Calculations with r2SCAN+D3(BJ), run in VASP, are made one candidate at a time to find which of 15 crystals of space group R3m that contain oxygen reaches a band gap of 4.992 eV, within 0.200 eV. Earlier calculations give the mean nearest-neighbour distance for every candidate, as shown in the table.

\begin{tabular}{lr}
\hline
candidate & mean nearest-neighbour distance (Å) \\
\hline
Ca3AsPO8 & 1.77 \\
MgAlInO4 & 1.93 \\
Al2O3 & 1.86 \\
WO2 & 2.04 \\
SeCO & 1.35 \\
KNO3 & 1.56 \\
ZnSnO3 & 2.03 \\
TeCO & 1.42 \\
ZnSiO3 & 1.84 \\
Sn4SeSO6 & 2.19 \\
CSO & 1.30 \\
Bi4Te3O3 & 2.69 \\
ZnGeO3 & 1.91 \\
GaInO2 & 2.02 \\
AlGaO3 & 1.85 \\
\hline
\end{tabular}

Within crystals of space group R3m that contain oxygen, those with a larger mean nearest-neighbour distance have mostly shown a smaller band gap in earlier results, and this guides the search.

First in line is KNO3, with a calculated value of 3.522 eV.

The result lies below the target. The next candidate therefore has a smaller mean nearest-neighbour distance: CSO, at 1.30 Å, which gives 5.064 eV.

With this result, the search has found its crystal after two runs.